## Finding the share of Fe replaced by Co that gives FeB (Pnma) its target lattice parameter b

We look for the share of Fe replaced by Co that gives FeB (Pnma) a lattice parameter b of 2.9767 Å, to within 0.0010 Å, using PET-OMat-S in UPET. We can run the calculations only at 0, 6.25, 12.5 and 25 %.

Starting point 6.25 %. Result: 2.9565 Å. Below target, direction unknown. Second run at 25 %: 2.9763 Å. The value is close enough to 2.9767 Å, so the search closes after two runs.